The task here is to find the strain along [001] under uniaxial stress at which the volume per atom of Cu3Sn (Pmmn) comes to 13.751 Å³, within 0.005 Å³. We answer it by calculation with PBEsol in VASP. Calculations are available only at the following settings: -3, -2, -1 and 0 %.

The search starts at 0 %, where the calculation gives 13.854 Å³. It helps here to recall that stretching a crystal usually gives it more volume. The value obtained so far is too high, so the next run uses -2 %, on the side this indicates, and yields 13.773 Å³. A linear estimate from the last two runs places the target near -2.5 %. We take the nearest available setting, -3 %, and obtain 13.750 Å³. This is close enough to the target, and no further run is needed.

For reference, the runs are gathered below in the sequence in which they were performed.

| strain (%) | volume per atom (Å³) |
|---|---|
| 0 | 13.854 |
| -2 | 13.773 |
| -3 | 13.750 |